At which thickness of a film with (11-20) faces does the mean nearest-neighbour distance of GaInN2 (R3m) come to 1.9774 Å, within 0.0010 Å? We answer this with PBE calculations in the unnamed plane-wave code. We can run the calculation at 5.1, 6.8, 8.5 and 10.2 Å, and at no other setting.

The first run is at 5.1 Å. It gives 1.9524 Å.

An extreme setting was tried first. The value there is too low. Only one direction is left open. Setting 6.8 Å is run next. It yields 1.9628 Å.

The last step went the right way but not far enough. So the next run is at 10.2 Å, further on. It gives 1.9805 Å.

Between 6.8 Å and 10.2 Å, the value passes the target. So we run at 8.5 Å. This gives 1.9773 Å.

That lies within the tolerance. The search took four runs.